**Screening crystals that contain hafnium by density**

Which of 10 crystals that contain hafnium has a density of 13.470 g/cm³, within 0.300 g/cm³? Each candidate is calculated in turn. The calculations use r2SCAN in VASP.

The mean atomic mass needs no calculation here. The known values are listed below.

```
candidate    structure  mean atomic mass (u)
ZrHfTiNbSi4         Pm                    65
HfTaC2          P4/mmm                    96
ZrHf2Pb3O9          Cm                    81
HfRuN               Pm                    98
Hf5PCN3             Cm                    98
HfTiGe2O6        Fm-3m                    47
HfTa4C5           Immm                    96
HfV3O8            C2/m                    38
ZrHf6N7           C2/m                    90
Sr3HfMn2O9      P4/mmm                    46
```

Among crystals that contain hafnium, a higher mean atomic mass mostly goes with a higher density. Earlier results show this. The choice of candidate follows from it.

The opening candidate is Sr3HfMn2O9, with a result of 6.384 g/cm³. This lies below the target. The search moves to a higher mean atomic mass. The candidate is HfTaC2 (96 u), and it gives 13.593 g/cm³. The match is found. The search ends here, after two runs.